For Cu (hcp), the aim is to locate the pressure at which the volume per atom equals 11.422 Å³ within 0.030 Å³. The runs below were done with PBE in SIESTA. For this question the available runs cover 0, 3, 6 and 9 GPa only.

The first run, at 0 GPa, gives 11.822 Å³.

The value so far is too high, and since pressure lowers the volume per atom, the next setting to try is 6 GPa, which gives 11.437 Å³. With this the result falls inside the tolerance, so no further runs are needed.